The task in this exercise is to find the biaxial strain in the (0001) plane that brings the mean nearest-neighbour distance of AlGa2InO6 (R3) to 1.966 Å, to within 0.001 Å, using PBE as implemented in VASP 6.6.1. Calculations are available only at the following settings: -0.75, 0, +0.75 and +1.5 %.

At 0 %, the first result is 1.951 Å. Physics tells us that stretching a crystal usually moves its atoms apart. With the current value too low, the search moves to +1.5 %, which gives 1.966 Å. This is within the tolerance, so the search ends.